Matching a required minimum direct gap within a set of crystals that contain tin

Using VASP 6.6.1 at the r2SCAN+D3(BJ) level, I search 10 crystals that contain tin for a minimum direct gap of 4.02 eV, with a tolerance of 0.09 eV, calculating one candidate at a time. The geometries come from an earlier relaxation with PBEsol, not from the method used for the properties. For guidance, the table below gives the known mean atomic mass of each candidate.

| candidate | mean atomic mass (u) |
|---|---|
| SnS2 (Fd-3m) | 61 |
| SiGeSn2 (R3m) | 85 |
| Sn2IF3 (Cmcm) | 70 |
| SnO2 (Fddd) | 50 |
| BaSn2PbO6 (P4/mmm) | 68 |
| Cd5SnSe4S2 (P3m1) | 88 |
| SiGeSn (C2/m) | 73 |
| CaSnO3 (R-3) | 41 |
| SnSeS (P1) | 77 |
| SnO2 (P2_13) | 50 |

Since earlier results for crystals that contain tin mostly pair a higher mean atomic mass with a smaller minimum direct gap, I use the mean atomic mass to pick which candidate to try.

The first candidate is Cd5SnSe4S2, for which I obtain 1.13 eV. With the result below the target, I move to SnO2 (Fddd), whose mean atomic mass of 50 u is lower. The calculation gives 2.64 eV. The result falls short of the target. I therefore choose CaSnO3, whose mean atomic mass is lower at 41 u, and obtain 4.04 eV. The value agrees with 4.02 eV within the tolerance, so this crystal is the answer to the search.